### Selecting one of the sulfur-doped crystals by its substitution energy

To find a substitution energy of 1.058 eV, within 0.100 eV, among 9 sulfur-doped crystals, I ran MACE-MPA-0 calculations in MACE for one candidate after another. Earlier calculations provide the change in volume per atom for every candidate, as shown in the following table.

| candidate | crystal structure | defect | change in volume (%) |
|---|---|---|---|
| Sc5PN4 | R-3m | S-doped, cell of 40 atoms | 2.39 |
| GaSb | zinc blende | S-doped, cell of 32 atoms | −1.58 |
| Sr2H3I | P-3m1 | S-doped, cell of 24 atoms | −1.98 |
| RhB | NiAs type | S-doped, cell of 32 atoms | 1.91 |
| TiTaCN | R3m | S-doped, cell of 28 atoms | 3.45 |
| BaSrCl2F2 | Imma | S-doped, cell of 24 atoms | 0.05 |
| Li3TaO4 | C2/c | S-doped, cell of 32 atoms | 6.25 |
| MgSiN2 | Pna2_1 | S-doped, cell of 32 atoms | 4.45 |
| AlInSbAs | R3m | S-doped, cell of 28 atoms | −0.23 |

The choice of the next candidate is guided by earlier results for sulfur-doped crystals, in which a larger change in volume per atom mostly coincided with a higher substitution energy. The calculation for S-doped MgSiN2, the first candidate, gives 1.957 eV. That is too high, so the next candidate should have a smaller change in volume per atom: S-doped Sc5PN4, at 2.39 %. It gave 0.929 eV. Since the result is below the target, I chose a crystal with a larger change in volume per atom, namely S-doped TiTaCN (3.45 %), which gave 1.745 eV. I have to report that the search did not turn up the crystal. From the data collected so far, and following the selection rule, its change in volume per atom ought to lie between 2.39 % and 3.45 %. No candidate that has not yet been tried sits in that window. For reference, the closest result was 0.929 eV for S-doped Sc5PN4.